This section describes how I searched for the strain along a shortest lattice vector under uniaxial stress at which the electron affinity of Bi2Sb2Te5Se (single layer) equals 4.442 eV within 0.010 eV, with calculations at the HSE06+D3(BJ) level in VASP 6.6.1. Before these calculations, I relaxed all structures with PBEsol. Only 0, +0.75, +1.5 and +3 % can be used as settings.

The first run, at +0.75 %, gives 4.384 eV. The value is too low. Since one run alone does not indicate the direction, I tried 0 % next and obtained 4.324 eV.

Drawing a straight line through the two most recent results puts the target at roughly +1.47 %. The nearest setting I can use is +1.5 %. It gives 4.438 eV. This falls within the tolerance, which ends the search after three runs.